**Biaxial strain in the (0001) plane required for a specified band gap in SiC (P6_3mc)**

Target: a band gap of 1.710 eV for SiC (P6_3mc), tolerance 0.040 eV. Variable: biaxial strain in the (0001) plane. Calculations: PBEsol in FLEUR MaX-R8.1. Only the settings -4.5, -3, -1.5 and 0 % can be run.

The first run, at 0 %, gives 2.116 eV. Result of the first run, made at an extreme setting: too high. This leaves settings on one side only. −1.5 % is run next and gives 1.993 eV.

A straight line through the last two runs reaches the target at about −5.0 %. The nearest available setting is −4.5 %, which gives 1.641 eV. The target lies between the results at −4.5 % and −1.5 %, so the next run is at −3 %, between the two. It gives 1.835 eV. The results for the adjacent settings −4.5 % and −3 % enclose 1.710 eV, yet each lies outside the tolerance. The closest result belongs to −4.5 % and amounts to 1.641 eV. Joining the two results by a straight line gives an estimate of about −4.0 % for the target.